Which biaxial strain in the (001) plane gives Ba2SnO4 (I4/mmm) the wanted volume per atom

The aim was to find the biaxial strain in the (001) plane at which the volume per atom of Ba2SnO4 (I4/mmm) reached 16.331 Å³, within 0.040 Å³. Calculations with PBE in VASP 6.6.1 were used. Runs were possible only at -3.6, -2.4, -1.2 and 0 %.

At 0 %, the first run gave 17.126 Å³. It is known that stretching a crystal usually gives it more volume. Because the current value was too high, −1.2 % was chosen next. It gave 16.863 Å³.

A linear estimate from the last two runs put the target near −3.6 %. The run at −3.6 %, the closest setting available, gave 16.356 Å³. This was within the tolerance, and the search for 16.331 Å³ ended after three runs.